Finding the biaxial strain in the (0001) plane that gives BaAlSiH (P3m1) a wanted in-plane stress

For BaAlSiH (P3m1), we look for the biaxial strain in the (0001) plane that brings the in-plane stress to -1.01 GPa, within 0.10 GPa. Each setting is calculated with revPBE, using GPAW 26.7.0. The available settings are -1, -0.5, +0.5 and +1 %. Runs at other values are not possible.

We start at -1 % and obtain -1.39 GPa. Current value: too low. Because more stretching needs more tensile stress, the search moves toward +0.5 %. Result: 0.65 GPa. Drawing a straight line through the last two points puts the target near -0.72 %. We run at -0.5 %, the closest setting, and get -0.68 GPa. Result: no setting found. Between -1 % and -0.5 % there is no further setting to try, and the target -1.01 GPa lies between their results without either being within the tolerance. Closest: -0.5 %, -0.68 GPa. Estimated crossing by a straight line: about -0.73 %.